Which of the crystals that contain ruthenium reaches the wanted Sommerfeld coefficient

The search covers 10 crystals that contain ruthenium and looks for a Sommerfeld coefficient of 2.686 mJ/(K²·mol of atoms), allowing 0.090 mJ/(K²·mol of atoms). Candidates are calculated singly with PBEsol+DMFT, using w2dynamics 1.1.5 on the bands of Quantum ESPRESSO 7.5. The structures used here were relaxed beforehand with r2SCAN, a separate method from the one used for the properties. The calculations assume a paramagnet at 600 K.

The following table gives the quasiparticle mass enhancement of the candidates, taken from calculations made earlier.

| candidate | structure | mass enhancement |
|---|---|---|
| RuGe | CsCl type | 1.1 |
| Al3Ru3W2 | P-6m2 | 1.1 |
| Ta2CrRuN2 | P4mm | 1.8 |
| Nb2Ru | I4/mmm | 1.2 |
| Ta2RuW | Heusler | 1.0 |
| Al2PtRu | P4/mmm | 1.1 |
| Ta3Ru | P4/mmm | 1.0 |
| Al4RuOs | Pmc2_1 | 1.1 |
| RuSi | CsCl type | 1.1 |
| Al2Ru | P4/mmm | 1.1 |

For crystals that contain ruthenium, a larger quasiparticle mass enhancement has mostly been found together with a larger Sommerfeld coefficient in earlier results. The search uses this to decide which candidate to calculate next. The search starts with RuSi, and the calculation gives 0.258 mJ/(K²·mol of atoms). Since the result lies below the target, a crystal with a larger quasiparticle mass enhancement is taken next: Ta2CrRuN2, at 1.8, which gives 3.866 mJ/(K²·mol of atoms). With the last result too high, Nb2Ru is chosen next for its smaller quasiparticle mass enhancement of 1.2. Its calculation gives 2.743 mJ/(K²·mol of atoms). This crystal satisfies the target within the tolerance, which ends the search after three runs.